### Density of states near the Fermi level among crystals of space group R3m that contain carbon

The target is a density of states near the Fermi level of 0.19 states/eV per atom, within 0.01 states/eV per atom. The candidates are 12 crystals of space group R3m that contain carbon. They are calculated one after the other with optB86b-vdW in VASP 6.6.1. All structures come from an earlier relaxation with PBE.

The following table gives the mean atomic mass, known in advance, for all candidates:

| candidate | mean atomic mass (u) |
|---|---|
| Zr4HfCN4 | 61.1 |
| Si2GeC | 35.2 |
| Si3C | 24.1 |
| TiNb4CN4 | 48.8 |
| TiNbCN | 41.7 |
| TiW2Si2C5 | 53.2 |
| Nb4MoCN4 | 53.6 |
| HfAlWC | 100.3 |
| TaAlWC | 100.9 |
| Nb4CrCN4 | 49.2 |
| TiMo2Si2C5 | 35.6 |
| Nb4WCN4 | 62.4 |

For crystals of space group R3m that contain carbon, mean atomic mass and density of states near the Fermi level mostly rise together in earlier results. A higher mean atomic mass thus points to a higher density of states near the Fermi level. This rule is limited to crystals of space group R3m that contain carbon. First comes Nb4MoCN4. The calculated density of states near the Fermi level is 0.46 states/eV per atom. Since the result is too high, the next choice is Si3C, with a lower mean atomic mass of 24.1 u. The calculation gives 0.19 states/eV per atom. This crystal is the one we were looking for. The search ends after two runs.